### Finding the biaxial strain in the (001) plane that gives ZrO2 (P4_2/nmc) a chosen minimum direct gap

For ZrO2 (P4_2/nmc), I searched for the biaxial strain in the (001) plane that gives a minimum direct gap of 5.726 eV within 0.030 eV, using calculations with G0W0@PBE in ABINIT. All structures were taken from an earlier relaxation with PBE. Runs were possible only at -2, -1, 0, +1 and +2 %, so I had to choose from these values.

At 0 %, where I began, the value came out as 5.579 eV. The value was below the target, but with only one run I did not know in which direction to change the setting. I therefore tried +1 % next and got 5.399 eV. The straight line through the two most recent points meets the target at about −0.8 %, so I chose −1 % as the nearest possible setting. This gave 5.662 eV. I had moved in the right direction but was still short of the target, so my next run was at −2 %, further along. The result was 5.742 eV. The result is within the tolerance, which ended the search after four runs. Between the runs, the value should pass exactly 5.726 eV at about −1.80 %, according to an interpolation.